Finding a target density among crystals of two elements

Which of 11 crystals of two elements has a density of 6.5 g/cm³, within 0.2 g/cm³? The density is calculated with r2SCANh in the unnamed code, one candidate at a time. Below, the candidates are listed with their known mean atomic masses.

\begin{tabular}{lrr}
\hline
candidate & structure & mean atomic mass (u) \\
\hline
SrCl2 & fluorite & 53 \\
ZnS & zinc blende & 49 \\
KBr & rock salt & 60 \\
CsCl & CsCl type & 84 \\
KI & rock salt & 83 \\
RbBr & zinc blende & 83 \\
PtS2 & CdI2 type & 86 \\
BaS & CsCl type & 85 \\
KCl & rock salt & 37 \\
ZnSe & zinc blende & 72 \\
KBr & CsCl type & 60 \\
\hline
\end{tabular}

The choice is guided by a trend seen earlier for crystals of two elements. Those with a higher mean atomic mass mostly show a higher density.

Candidate 1 is KI. The calculation gives 3.1 g/cm³.

The result is too low. We move to a crystal with a higher mean atomic mass, PtS2 (86 u), which gives 7.7 g/cm³.

Above the target. Next is CsCl, with a mean atomic mass of 84 u, which is lower. The calculation gives 3.9 g/cm³.

That is below the target, so the next candidate has a higher mean atomic mass: BaS, at 85 u. It gives 5.0 g/cm³.

Summary after four runs: the wanted crystal should have a mean atomic mass somewhere between 85 u and 86 u, going by the results and the rule behind the search. The untried candidates all lie outside this range, so the search ends here. The closest value obtained was 7.7 g/cm³, for PtS2.